### Search among aluminium vacancies for a crystal with a given defect formation energy

This search looked for a crystal among 10 aluminium vacancies whose defect formation energy was 1.91 eV to within 0.30 eV. Each candidate was calculated separately with PBE in VASP 6.6.1. Values of outward shift of the neighbours for each candidate, taken from earlier calculations, were as follows.

\begin{tabular}{lrrr}
\hline
candidate & crystal structure & defect & mean outward shift of neighbours (Å) \\
\hline
NbAl10W & P312 & Al vacancy (site 3 of 5), cell of 35 atoms & -0.02 \\
Al2Ga3SbAs4 & R3m & Al vacancy (next to 4 As), cell of 29 atoms & -0.15 \\
ScAlN2 & R-3m & Al vacancy, cell of 27 atoms & 0.16 \\
Al5CuWMo & P4/mmm & Al vacancy (next to 6 Al, 2 Cu, 2 Mo and 2 W), cell of 31 atoms & -0.06 \\
NbAl6Mo & P4/mmm & Al vacancy (next to 8 Al and 4 Nb), cell of 31 atoms & -0.05 \\
Al12CoRu & Amm2 & Al vacancy (next to 10 Al and 1 Ru), cell of 27 atoms & -0.10 \\
AlGa2Sb2P & P3m1 & Al vacancy, cell of 23 atoms & -0.27 \\
AlIn2N3 & Cmc2\_1 & Al vacancy, cell of 23 atoms & 0.31 \\
ScAlGa2N4 & P-42m & Al vacancy, cell of 31 atoms & 0.33 \\
Ti4Al2CN & P-3m1 & Al vacancy, cell of 31 atoms & 0.00 \\
\hline
\end{tabular}

Candidates were picked using a trend seen in earlier results for aluminium vacancies, where those with a larger outward shift of the neighbours mostly showed a higher defect formation energy. The search began with the Al vacancy in AlIn2N3, whose defect formation energy came out as 8.62 eV. Being too high, the value called for a crystal with a smaller outward shift of the neighbours. The Al vacancy in Al12CoRu, at -0.10 Å, was chosen and gave 0.11 eV. To bring the value up toward the target, the Al vacancy in Ti4Al2CN was taken next for its larger outward shift of the neighbours of 0.00 Å. The result was 3.01 eV. A straight line through the last two results put the target at an outward shift of the neighbours of about -0.04 Å. Of the remaining candidates, the Al vacancy in NbAl6Mo came nearest, with -0.05 Å, and it gave 1.11 eV. The last two results, joined by a straight line, suggested an outward shift of the neighbours of about -0.03 Å. The next run was therefore for the Al vacancy in NbAl10W, at -0.02 Å, and gave 2.02 eV. With a result within the tolerance around the target of 1.91 eV, this crystal was taken as the match after five runs.